Target: band gap of BaSrZr2O6 (Amm2) equal to 3.322 eV, within 0.010 eV. The biaxial strain in the (100) plane needed is found from optB88-vdW calculations in SIESTA. The calculations used structures previously relaxed with PBEsol. The available settings are limited to -3, -1.5, 0, +1.5 and +3 %.

The first run is made at 0 %. Result: 3.257 eV. Below target. To learn the direction, -1.5 % is tried next: 3.216 eV. The last two runs, joined by a straight line, put the target near +2.4 %. At +3 %, the nearest available setting, 3.352 eV is obtained. By a straight line through the two latest results, the target lies at about +2.0 %. The run at +1.5 %, nearest to it, gives 3.280 eV. The search ends without a match. +1.5 % and +3 % are adjacent settings whose results bracket the target of 3.322 eV, yet both fall outside the tolerance. +3 % comes closest, at 3.352 eV. Linear interpolation between them gives about +2.4 % for the target.